# The biaxial strain in the (0001) plane that gives Al2In3Sb3As2 (R3m) a chosen mean nearest-neighbour distance

We seek the biaxial strain in the (0001) plane for which the mean nearest-neighbour distance of Al2In3Sb3As2 (R3m) equals 2.619 Å within 0.002 Å. The calculations are done with PBEsol using VASP. The set of possible settings was limited to -3, -2, -1 and 0 %.

Run one is at 0 %, with a result of 2.653 Å. The value obtained so far is too high. Since stretching a crystal usually moves its atoms apart, the search moves to -2 %. This run gives 2.631 Å. A linear estimate from the last two points puts the target near -3.1 %. We run at -3 %, the closest setting available. The result is 2.620 Å. This value meets the target of 2.619 Å within the tolerance. The search is complete.

Each run mentioned so far appears in the table below. Rows follow the order in which the runs were made.

| strain (%) | mean nearest-neighbour distance (Å) |
|---|---|
| 0 | 2.653 |
| -2 | 2.631 |
| -3 | 2.620 |